### Matching a desired maximum gap near the Fermi level across point defects in crystals that contain lead

The aim is to identify one of 9 point defects in crystals that contain lead with a maximum gap near the Fermi level of 0.52 eV, accurate to 0.05 eV, and PBE calculations in SIESTA are carried out candidate by candidate. The table below lists the distance to the site's neighbours of each candidate, taken from earlier calculations.

```json
[
  {"candidate": "PbSe", "crystal structure": "I4/mmm", "defect": "6.25% Au, +1% biaxial strain in the (001) plane", "mean distance to neighbours (Å)": 2.95},
  {"candidate": "Ba2HfPbO6", "crystal structure": "P4/mmm", "defect": "Sb-doped, cell of 40 atoms", "mean distance to neighbours (Å)": 2.07},
  {"candidate": "Pb2SeS", "crystal structure": "P4/nmm", "defect": "12.5% P", "mean distance to neighbours (Å)": 2.98},
  {"candidate": "SnPbTe2", "crystal structure": "R-3m", "defect": "14.3% Sb", "mean distance to neighbours (Å)": 3.16},
  {"candidate": "NbCoPb", "crystal structure": "Imm2", "defect": "12.5% Fe, +3% biaxial strain in the (110) plane", "mean distance to neighbours (Å)": 2.65},
  {"candidate": "HfSnPb2O6", "crystal structure": "Amm2", "defect": "16.7% N", "mean distance to neighbours (Å)": 2.19},
  {"candidate": "MgPbSeS", "crystal structure": "R3m", "defect": "P-doped, cell of 28 atoms", "mean distance to neighbours (Å)": 2.75},
  {"candidate": "BaZr2PbO6", "crystal structure": "Pmm2", "defect": "8.33% Cl", "mean distance to neighbours (Å)": 2.55},
  {"candidate": "NbAlPb2O6", "crystal structure": "P4/mmm", "defect": "8.33% F", "mean distance to neighbours (Å)": 2.14}
]
```

Earlier results for point defects in crystals that contain lead show that those with a larger distance to the site's neighbours mostly have a smaller maximum gap near the Fermi level, and this trend guided the choice of candidates.

The first candidate is Pb2SeS with 12.5% P, whose maximum gap near the Fermi level comes out as 0.33 eV. As the result falls short of the target, the search turns to a crystal with a smaller distance to the site's neighbours, namely PbSe with 6.25% Au (2.95 Å), and obtains 0.48 eV. As this result meets the target within the tolerance, this crystal is the one being looked for, and the search was complete after two runs.